This section describes how I searched for the pressure at which the band gap of GaCuSeS (Cc) equals 0.68 eV within 0.02 eV, with calculations at the PBE level in GPAW 26.7.0. Before these calculations, I relaxed all structures with PBEsol. Only 0, 2, 4 and 8 GPa can be used as settings.

A first run at 0 GPa results in 0.57 eV. The value from the first run, taken at an end of the range, was too low. The settings left to try all lie on the same side of it. Of these, 4 GPa is next, with a result of 0.79 eV. A straight line through the last two runs reaches the target at about 2.0 GPa. The nearest available setting is 2 GPa, which gives 0.68 eV. That is close enough to the target of 0.68 eV, and no further runs were needed.